At which biaxial strain in the (001) plane does the density of Sr2TiO4 (I4/mmm) come to 5.039 g/cm³, within 0.008 g/cm³? Calculations with rigid-ion Morse, carried out in LAMMPS 22 Jul 2025, are used to answer this. The settings for which runs can be made are limited to -3, -2, -1 and 0 %. Values between or beyond these cannot be calculated.

Starting at -3 %, the calculation gives 5.089 g/cm³.

It is known that stretching a crystal usually lowers its density. As the value so far is too high, the next setting lies on the side this indicates, and the run at -1 % gives 4.977 g/cm³.

Drawing a straight line through the last two points puts the target near -2.1 %. The next run is therefore made at -2 %, the nearest available setting, and gives 5.033 g/cm³.

This lies within the tolerance of the target value, and no further runs are needed.